The target is a minimum direct gap of 1.99 eV for BaSe (rock salt), with a tolerance of 0.02 eV. The pressure is varied, and each setting is calculated with PBEsol in VASP. Only the values 0, 1.5, 3 and 6 GPa can be sampled in the calculations.

A first run at 0 GPa yields 2.03 eV. Run one used the outermost setting, and the value came out too high. The remaining settings are all on one side. The search moved to 3 GPa. This run gave 1.86 eV. The results at 0 GPa and 3 GPa bracket the target. A run at 1.5 GPa, between them, gives 1.94 eV. The results for 0 GPa and 1.5 GPa lie on either side of the target of 1.99 eV. These settings are neighbours. Neither is within the tolerance, so no setting fits. The nearest result is 2.03 eV, from 0 GPa. Between the two, a straight line reaches the target at about 0.7 GPa.